Which of 13 crystals of three elements has a formation energy of -2.7729 eV/atom, to within 0.0500 eV/atom? To answer this, the formation energy is calculated for individual candidates in turn, using r2SCAN in VASP 6.6.1.

For all candidates, the mean atomic mass is available in advance, as given in the following table.

```
candidate            mean atomic mass (u)
ZrWC2 (P-6m2)                          75
NiPbO2 (Cmcm)                          74
W4Si7Ge (Amm2)                         84
Na5In3O4 (P2)                          44
AlInSe3 (Cm)                           76
Ti3CN2 (C2/m)                          31
Ge2SnO3 (P4/mmm)                       52
RuGe3O8 (Immm)                         37
TiGaNi (P-62m)                         59
LiNbO3 (C2/m)                          30
Mg2TaN3 (C2/m)                         45
In3AsP2 (I-4m2)                        80
Ti3W2Si3 (P6_3/mcm)                    74
```

For crystals of three elements, earlier results indicate that the formation energy is mostly higher where the mean atomic mass is higher. This trend is used to select the next candidate. For NiPbO2, the first candidate, the calculated formation energy is -1.0425 eV/atom. The result lies above the target, so LiNbO3 is taken next because of its lower mean atomic mass of 30 u. It gives -2.7976 eV/atom. This crystal matches the target of -2.7729 eV/atom within the tolerance. The search ends after two runs.